## Matching a wanted minimum direct gap within a set of crystals with the rock-salt structure

This brief records a search among 9 crystals with the rock-salt structure for a minimum direct gap of 2.534 eV (tolerance 0.100 eV). Each candidate is calculated in turn with SIESTA 5.4.2 at the PW91 level. The table below lists the volume per atom of each candidate, taken from previous calculations.

| candidate | volume per atom (Å³) |
|---|---|
| AgBr | 24.98 |
| RbF | 23.33 |
| BaSe | 36.97 |
| CsF | 27.75 |
| KF | 19.72 |
| NaI | 34.72 |
| PbSe | 30.48 |
| MgO | 9.79 |
| MgTe | 27.11 |

For crystals with the rock-salt structure, previous results indicate that the minimum direct gap is mostly smaller where the volume per atom is larger. The choice of candidates is guided accordingly. The search starts with KF, and the result is 6.053 eV. Since the value exceeds the target, the next candidate has a larger volume per atom. This is NaI (34.72 Å³), which yields 3.788 eV. Being too high, the last result points to a larger volume per atom. BaSe, with 36.97 Å³, is calculated next and gives 2.600 eV. This candidate satisfies the target within the tolerance, which completes the search after three runs.